The task is to find which of 11 crystals that contain calcium comes to a refractive index of 2.21, allowing 0.03. The candidates are calculated with r2SCAN in the unnamed code, one at a time. The minimum direct gap of each candidate is already known from earlier calculations and is listed in the table below.

| candidate | minimum direct gap (eV) |
|---|---|
| CaTe (rock salt) | 3.1 |
| SrCaTi2O6 (I-42m) | 2.6 |
| Sr3CaO4 (Pm-3m) | 3.8 |
| CaLa2SiO6 (R-3) | 4.8 |
| BaCaZr2O6 (Amm2) | 4.3 |
| CaS (rock salt) | 3.6 |
| BaCaSO (Cmcm) | 2.6 |
| CaTiF6 (Fm-3m) | 5.4 |
| Ca2H3NO6 (P-62m) | 3.9 |
| Ca2SiO4 (I4/mmm) | 5.7 |
| CaTiO3 (P4mm) | 3.3 |

Among crystals that contain calcium, the refractive index has mostly been found to decrease as the minimum direct gap becomes larger in earlier results, so this helped decide which candidate to try next.

Starting with CaTe, the refractive index comes out as 2.43. Since the result is above the target, a crystal with a larger minimum direct gap is chosen next. This is Ca2H3NO6, whose minimum direct gap is 3.9 eV, and it gives 1.68. A straight line through the two latest results points to a minimum direct gap near 3.3 eV. The remaining candidate closest to this is CaTiO3 (3.3 eV). The calculation yields 2.23. This matches the target of 2.21 within the tolerance, so the search among the crystals ends here.